# Mean nearest-neighbour distance of GaAs (wurtzite) as a function of biaxial strain in the (0001) plane

The aim is to find the biaxial strain in the (0001) plane at which GaAs (wurtzite) has a mean nearest-neighbour distance of 2.41 Å, within 0.01 Å. Method: MS2 in GPAW 26.7.0. Runs are possible only at the following settings: -3, -1.5, 0, +1.5 and +3 %.

At 0 % the result is 2.46 Å.

-1.5 % comes next, because stretching a crystal usually moves its atoms apart and the value so far is too high. It gives 2.44 Å.

The last two results, joined by a straight line, hit the target at about -3.7 %. A run at -3 %, the nearest setting, gives 2.41 Å.

Close enough to the target. Search finished after three runs.